This section looks for a longitudinal speed of sound of 8.84 km/s, within 0.20 km/s, among 11 crystals of space group C2/m. We compute the longitudinal speed of sound of each candidate separately, with MACE-MPA-0 in MACE.

Each candidate is listed below with its known mean atomic mass.

| candidate | mean atomic mass (u) |
|---|---|
| Ta2NbAlCo8 | 79 |
| Zn2NiPt3 | 129 |
| MnCdTe2 | 106 |
| Ti2Ta4N3 | 96 |
| Ba2SrCa15 | 54 |
| ZrNb5C6 | 52 |
| ScAlO3 | 24 |
| SrRuO3 | 47 |
| LiLa3Au2O6 | 76 |
| Fe2Ni5 | 58 |
| Hf3WO8 | 71 |

Earlier results for crystals of space group C2/m show that those with a higher mean atomic mass mostly have a lower longitudinal speed of sound. This guides the choice of candidate. We start with SrRuO3. The calculated longitudinal speed of sound is 4.80 km/s. The result is too low. We turn to a lower mean atomic mass and choose ScAlO3 (24 u). It yields 8.82 km/s. The crystal matches the target within the tolerance. The search ends.